## Setting the pressure to reach a wanted minimum direct gap for ZrPbSeO2 (P4/mmm)

Here is a search problem. For ZrPbSeO2 (P4/mmm), at which pressure does the minimum direct gap come to 0.92 eV within 0.01 eV? The runs use PBEsol in VASP 6.6.1. The available settings are limited to 0, 2.5, 5 and 7.5 GPa.

At 0 GPa, the first calculation gives 1.01 eV. We began at one end of the range and got a value above the target. The search can only continue in one direction now. Trying 2.5 GPa gives 0.97 eV. The last two runs define a straight line that meets the target at around 5.6 GPa. At 5 GPa, the closest setting, we get 0.92 eV. This meets the target of 0.92 eV within the tolerance, which took three runs in all.